Using SevenNet 0.13.0 with SevenNet-0, we calculate the elastic constant C33 of 14 crystals of space group P6/mmm, one at a time, until one reaches 255 GPa within 9 GPa. From earlier calculations, the candidates have the following values of formation energy.

```
candidate  formation energy (eV/atom)
LaLuRh6B4                     -0.7125
Mn3ZnGe2                      -0.0285
SrGdCu10                      -0.1261
SrScCu10                      -0.0944
ThCo2H2                       -0.2357
SrPt6B2                       -0.5070
TiB2                          -1.0961
AlB2                          -0.0720
SrLaCu10                      -0.1251
NaAlPt3                       -0.6249
MoB2                          -0.3680
Pb2Bi                          0.0414
YbPd5                         -0.4358
YPt6B2                        -0.6503
```

Among crystals of space group P6/mmm, a higher formation energy has mostly gone with a lower elastic constant C33 in earlier results. We use this to pick candidates.

The first candidate is Pb2Bi, with an elastic constant C33 of 71 GPa. The value is too low, and NaAlPt3, having a lower formation energy of -0.6249 eV/atom, is therefore examined. It gives 235 GPa. A linear estimate from the last two points suggests a formation energy near -0.7062 eV/atom. Of those left, LaLuRh6B4, at -0.7125 eV/atom, comes closest and yields 260 GPa. With this result the crystal meets the target of 255 GPa, and we stop after three runs.